At which biaxial strain in the (0001) plane does the volume per atom of Si5Ge2C3 (R3m) reach 13.57 Å³, within 0.02 Å³? Calculations with PBEsol in Quantum ESPRESSO 7.5 answer this. We can compute the crystal only at -1, -0.5, 0, +0.5 and +1 %.

The first run, at 0 %, gives 13.50 Å³.

So far the result is too low, and physics points the way: stretching a crystal usually gives it more volume. The search therefore tries +0.5 % and obtains 13.58 Å³. This result lies close enough to the target of 13.57 Å³, and the search ends after two runs.